Which strain along [0001] under uniaxial stress gives Al3Sb2As (P3m1) a mean nearest-neighbour distance of 2.5677 Å, within 0.0020 Å, is determined here by calculations with PBEsol in VASP 6.6.1. Runs could be performed at -3, -1.5, 0, +1.5 and +3 % and at no other settings.

The search begins at -3 %, which gives 2.5501 Å. Here the value was too low, and stretching a crystal usually moves its atoms apart. The next setting chosen on that basis was 0 %, giving 2.5643 Å. Continuing in the same direction to +1.5 % gives 2.5725 Å, since the last step did not go far enough. No setting met the target. The neighbouring settings 0 % and +1.5 % bracket the target of 2.5677 Å, but neither result falls within the tolerance. The closer of the two is 0 %, with 2.5643 Å, and a straight line between the two results reaches the target at about +0.6 %.